At what share of Na replaced by Li does the lattice parameter c of Na2CO3 (C2/m) come to 6.185 Å, to within 0.007 Å? I looked for it with MACE-MPA-0, run in MACE 0.3.16. Any run would have to use one of 0, 25, 50 and 100 %.

I started at 100 %. That gives 5.461 Å. My first run sat at the very end of the available settings. Its value came out too low. So the search can only move in one direction. I ran 25 % next. The result is 6.170 Å. That step went the right way but not far enough. So I went further, to 0 %. It gives 6.206 Å. No setting meets the tolerance. 0 % and 25 % are neighbours, and the target of 6.185 Å falls between their results. Both miss it by too much. The nearest is 25 % at 6.170 Å. Interpolating linearly, the target would be reached near 15 %.